Among 11 crystals of space group P2_1/m that contain silicon, we look for one whose minimum optical phonon frequency comes to 90.8 cm⁻¹ within 4.0 cm⁻¹, calculating the minimum optical phonon frequency with SevenNet-l3i5 in SevenNet 0.13.0 for one candidate after another.

The volume per atom of each candidate is already known from earlier calculations and is listed in the following table.

| candidate | volume per atom (Å³) |
|---|---|
| PdIrSi2 | 14.91 |
| Ni2SiGe | 12.86 |
| VCo2PdSi2 | 12.42 |
| VCo2PtSi2 | 12.31 |
| NiPdSi2 | 13.68 |
| Nb2NiPtSi2 | 14.56 |
| SiGeSnN4 | 13.43 |
| PtIrSi2 | 15.07 |
| Hf2NiPtSi2 | 15.49 |
| CoNiSiGe | 12.76 |
| AuPtSi2 | 17.07 |

Earlier results for crystals of space group P2_1/m that contain silicon show that those with a larger volume per atom mostly have a lower minimum optical phonon frequency. This guides the choice among the candidates.

For the first candidate, Hf2NiPtSi2, the minimum optical phonon frequency is found to be 63.6 cm⁻¹. The value is below the target, and the next candidate is therefore Nb2NiPtSi2, whose volume per atom of 14.56 Å³ is smaller. Its result is 74.1 cm⁻¹. A straight line through the last two results puts the target at a volume per atom of about 13.08 Å³. Of the candidates left, Ni2SiGe comes nearest, with 12.86 Å³, and it gives 112.0 cm⁻¹. The last two results, read as a straight line, place the target at a volume per atom of about 13.81 Å³. This points to NiPdSi2, the nearest of the remaining candidates at 13.68 Å³, which gives 93.5 cm⁻¹. This meets the target 90.8 cm⁻¹ within the tolerance, and the search among the crystals concludes after four runs.